# Matching a desired substitution energy within selenium-doped crystals

This search goes through 11 selenium-doped crystals to find a substitution energy of 6.401 eV within 0.300 eV. The calculations use r2SCAN+rVV10 in the unnamed plane-wave code, one candidate at a time. The change in volume per atom of each candidate is known from earlier calculations. The values are listed below.

```
candidate    crystal structure                      defect  change in volume (%)
SnSb2Te4                  R-3m  Se-doped, cell of 28 atoms                  −1.0
HgO                     P3_221  Se-doped, cell of 24 atoms                   4.6
ZnS                        R3m  Se-doped, cell of 30 atoms                   2.3
Cd2Si2As3P                  C2  Se-doped, cell of 32 atoms                   1.5
ZnAl2O4                 spinel  Se-doped, cell of 28 atoms                   3.9
Ge3Bi2Te6                  R3m  Se-doped, cell of 33 atoms                  −0.8
HfPtSn2S8                 P3m1  Se-doped, cell of 36 atoms                   0.7
Ag2HgGeTe3S                 Cm  Se-doped, cell of 32 atoms                   0.8
SiSnTe                  P4/nmm  Se-doped, cell of 24 atoms                  −1.2
LiNbO3                     R3c  Se-doped, cell of 40 atoms                   2.5
K2BrClO6                   R3m  Se-doped, cell of 40 atoms                   0.4
```

Earlier results for selenium-doped crystals show that those with a larger change in volume per atom mostly have a higher substitution energy. This guides the choice among the candidates.

Starting with Se-doped SiSnTe, the result is −0.416 eV. Since the value is too low, Se-doped ZnAl2O4 is taken next for its larger change in volume per atom of 3.9 %. The result is 6.258 eV. The result agrees with the target of 6.401 eV within the tolerance. This crystal is the one looked for.